This section looks for the strain along [001] under uniaxial stress that gives PtS (P4_2/mmc) a band gap of 0.491 eV, allowing a tolerance of 0.005 eV. The calculations were carried out with PBEsol in FLEUR. The calculations were limited to the settings -0.5, 0, +0.5 and +1 %. Any answer therefore refers to one of these values rather than to a point in between.

At +1 %, the first calculation gives 0.457 eV.

The first run used the setting at one end of the available range, and the value it gave was too low. This meant that only the settings on one side of it were left to try, so the next run used 0 %, which gave 0.524 eV.

A linear estimate based on the last two runs gives about +0.49 %. The nearest available setting is +0.5 %, and there the result is 0.491 eV.

This is close enough to 0.491 eV to meet the tolerance, and so the search ended.